The aim is to find, among 11 crystals of three elements, one with a Fermi velocity of 2.494 ×10⁵ m/s, to within 0.300 ×10⁵ m/s. Candidates are calculated one after another with PBEsol, using GPAW. The crystal structures were relaxed beforehand with r2SCAN, a different method from the one used for these values. Each candidate's mean atomic mass is known beforehand:

| candidate | structure | mean atomic mass (u) |
|---|---|---|
| TiVGe2 | Pmm2 | 61.02 |
| TiCuMo | half-Heusler | 69.12 |
| NaBiTe2 | P4/mmm | 121.79 |
| CuRu2Sn | Heusler | 96.10 |
| Cd2SbBr | R-3m | 106.62 |
| Ti2SeS | Imm2 | 51.69 |
| HfNbC2 | P4/mmm | 73.85 |
| TiMoSi | half-Heusler | 57.30 |
| In2PTe | R-3m | 97.05 |
| MgCuSb | half-Heusler | 69.87 |
| CuPd2Sn | Heusler | 98.77 |

In previous results for crystals of three elements, the Fermi velocity is mostly higher when the mean atomic mass is higher. That trend guides which candidate to try.

The search begins with Cd2SbBr, whose Fermi velocity is 7.011 ×10⁵ m/s. The result is too high. We move to a crystal with a lower mean atomic mass, HfNbC2 (73.85 u), which gives 6.903 ×10⁵ m/s. That is above the target, so the next candidate has a lower mean atomic mass: Ti2SeS, at 51.69 u. It gives 2.409 ×10⁵ m/s. Since this lies within the tolerance, the search ends with this crystal.